The question addressed was which of 14 crystals that contain sodium attains a mean nearest-neighbour distance of 2.1944 Å, within 0.0500 Å. The mean nearest-neighbour distance was calculated successively for single candidates, using SevenNet-l3i5 with SevenNet.

The mean atomic mass was available for every candidate in advance and is tabulated below.

| candidate | structure | mean atomic mass (u) |
|---|---|---|
| NaAgSe | P4/nmm | 70 |
| Ba3Na2SrLi2H12 | P-4m2 | 29 |
| NaNiO2 | C2/m | 28 |
| NaAu7O4 | C2/m | 122 |
| Na2SO4 | Fddd | 20 |
| NaAu2 | cubic Laves | 139 |
| Na2TiWO6 | R3 | 37 |
| NaLi2F3 | P2_1/m | 16 |
| NaO | Immm | 19 |
| NaNdMgHg | F-43m | 98 |
| NaAlSiO4 | P6_3 | 20 |
| NaMn2InSe4 | I-42m | 70 |
| NaLuPd6O8 | Pm-3 | 60 |
| NaLaHf2O6 | P4/mmm | 61 |

In earlier results for crystals that contain sodium, candidates with a higher mean atomic mass mostly showed a larger mean nearest-neighbour distance as well. The search is directed accordingly. The first candidate was NaNdMgHg, for which a mean nearest-neighbour distance of 3.2792 Å was obtained. A result above the target was obtained, so NaLi2F3 was selected, having a lower mean atomic mass of 16 u. The calculation gave 2.0587 Å. A linear estimate from the last two results placed the target at a mean atomic mass of about 25 u. The nearest candidate left was NaNiO2 (28 u), which gave 2.0311 Å. Against expectation, the value for NaNiO2 lies further from the target. Evidently the mean atomic mass does not determine the outcome alone. The search was continued. A result below the target was obtained, so Ba3Na2SrLi2H12 was selected, having a higher mean atomic mass of 29 u. The calculation gave 2.1313 Å. The value falls short of the target. Accordingly, Na2TiWO6, whose mean atomic mass is higher at 37 u, was calculated next and yielded 2.0070 Å. For Na2TiWO6, the deviation from the target increased, in contradiction to the rule of thumb. Factors other than the mean atomic mass must contribute, and further candidates were considered. Since the last result was too low, a candidate with a higher mean atomic mass was taken. For NaLaHf2O6 (61 u), 2.2091 Å was obtained. This crystal is therefore the one that was sought, and the search is ended.